## Finding a crystal with a chosen band gap among crystals of space group Imm2

Which of 13 crystals of space group Imm2 has a band gap of 2.300 eV, within 0.100 eV? To answer this, the band gap is calculated for one candidate at a time with HSE06@PBE in GPAW 26.7.0. Each structure had first been relaxed with PBEsol.

Known values of mean atomic mass for the candidates are as follows.

```
candidate   mean atomic mass (u)
Al2InAs3                    65.6
CaSi6N8                     21.4
BaSrPdO3                    63.2
BaCaGa4O8                   41.7
AlGa2P3                     43.2
Mg2Cd3SeS4                  59.3
SrHfGa2O6                   50.2
AlGa4As5                    68.0
MgZn2Se3                    65.3
SiGe5                       65.2
Al2InSb3                    89.0
Al2BAs3                     48.3
LaAl2BiO6                   49.8
```

Previous work on crystals of space group Imm2 shows that a higher mean atomic mass usually goes with a smaller band gap. Within crystals of space group Imm2, this serves as a guide when choosing which candidate to calculate. The search starts with BaSrPdO3, which gives 2.123 eV. Too low, so the search moves to a lower mean atomic mass. Mg2Cd3SeS4, at 59.3 u, yields 1.286 eV. The value for Mg2Cd3SeS4 departs from the target, contrary to expectation from its mean atomic mass. Other factors play a part, and the search proceeds. Since the result falls short of the target, Al2BAs3 is chosen next for its lower mean atomic mass of 48.3 u. Its value is 1.398 eV. The result is below the target, which points to a crystal with a lower mean atomic mass. BaCaGa4O8, whose mean atomic mass is 41.7 u, gives 4.902 eV. The result is above the target, which points to a crystal with a higher mean atomic mass. AlGa2P3, whose mean atomic mass is 43.2 u, gives 2.271 eV. The search therefore ends here, after five runs, with this crystal as the answer.